The aim is to identify, among 12 crystals of space group Pmm2, a crystal whose Fermi velocity is 4.48 ×10⁵ m/s within 0.08 ×10⁵ m/s. Calculations with PBE in Quantum ESPRESSO are performed on one candidate at a time.

The volumes per atom of the candidates are known from previous calculations and are given below.

<table>
<tr><th>candidate</th><th>volume per atom (Å³)</th></tr>
<tr><td>MgCuPCl</td><td>22.726</td></tr>
<tr><td>NiCuIrRu</td><td>12.934</td></tr>
<tr><td>CoNiSiGe</td><td>12.254</td></tr>
<tr><td>Hf2TeN</td><td>18.056</td></tr>
<tr><td>MnCoCuPd</td><td>13.154</td></tr>
<tr><td>WMoSiC</td><td>12.994</td></tr>
<tr><td>TiWCN</td><td>10.345</td></tr>
<tr><td>TiHClO</td><td>12.988</td></tr>
<tr><td>FeNi2Pt</td><td>12.511</td></tr>
<tr><td>CoNiPd2</td><td>13.339</td></tr>
<tr><td>VNi2Si</td><td>11.665</td></tr>
<tr><td>TaWSiN</td><td>13.378</td></tr>
</table>

Prior results for crystals of space group Pmm2 suggest that the Fermi velocity is mostly higher where the volume per atom is larger, and the search makes use of this relation.

1. The first candidate is CoNiPd2, and its Fermi velocity comes out at 2.78 ×10⁵ m/s.
2. As the result is too low, Hf2TeN is chosen next, its volume per atom of 18.056 Å³ being larger. It produces 3.66 ×10⁵ m/s.
3. A linear estimate from the last two results puts the target near a volume per atom of 22.451 Å³. Of the candidates still available, MgCuPCl, at 22.726 Å³, is closest, and its calculation yields 4.45 ×10⁵ m/s.

With this value the search is complete, as this crystal meets the requirement.